To find the biaxial strain in the (010) plane at which Ba3B2As4 (P2_12_12_1) had a volume per atom of 30.0 Å³, within 0.1 Å³, a series of SevenNet-l3i5+D3(BJ) calculations was run in SevenNet. Runs could be performed only at -2, -1, 0, +1 and +2 %.

Starting at 0 %, the first result was 30.6 Å³. At this stage the result was too high. It is known that stretching a crystal usually gives it more volume, so the search moved to -2 %. There the value was 29.9 Å³. That value was close enough to 30.0 Å³, and no further runs were made. In total the search took two runs. Interpolating between the runs, exactly 30.0 Å³ would have been reached at about -1.71 %.